For Cd5Te4S (R3m), which share of Te replaced by Se brings the mean nearest-neighbour distance to 2.673 Å, within 0.006 Å? We calculate it with PBEsol, using VASP. Only 0, 25, 62.5, 75 and 100 % are possible settings for a run here.

Run one, at 100 %: 2.602 Å. The first run used a setting at the end of the range. Its result was too low. Only settings on one side remain. The next run uses 75 %. It gives 2.619 Å. We moved toward the target but not far enough. The next run, at 62.5 %, gives 2.629 Å. From the last two runs, a straight line gives about 7 %. Closest available is 0 %, which gives 2.722 Å. Fit a straight line to the last two results and the target lands at roughly 33 %. At 25 %, the nearest setting, we get 2.671 Å. That is within the tolerance, so the search stops here.